Among 10 crystals that contain sulfur, I looked for a minimum direct gap of 1.604 eV to within 0.050 eV, calculating one candidate at a time with HSE06@PBE in GPAW. The atomic positions and cells had been relaxed with r2SCAN+D3(BJ) before I ran these calculations. The mean atomic mass is already known for all candidates, as listed here:

```
candidate,mean atomic mass (u)
HfSeS (P2/m),96.51
Mo2Se3S (P-6m2),76.81
WS2 (P6_3/mmc),82.65
Zr4Se7S (Pm),79.15
NbSeSBr2 (C2/m),72.75
H2SO4 (P2_12_12_1),14.01
WMoSe3S (P2_1/m),91.46
HfSn2S6 (P-3m1),67.59
GaInSeS (P6_3mc),73.89
GeSnS4 (I4_1/a),53.26
```

In earlier results for crystals that contain sulfur, a higher mean atomic mass is mostly paired with a smaller minimum direct gap. I used that pattern to decide which candidate to try.

1. The search opens with WMoSe3S, whose minimum direct gap turns out to be 1.707 eV.
2. Since the value is too high, I chose HfSeS, with a mean atomic mass of 96.51 u, which is higher. The result is 1.619 eV.

With this, the search is over: this crystal is the one I was after.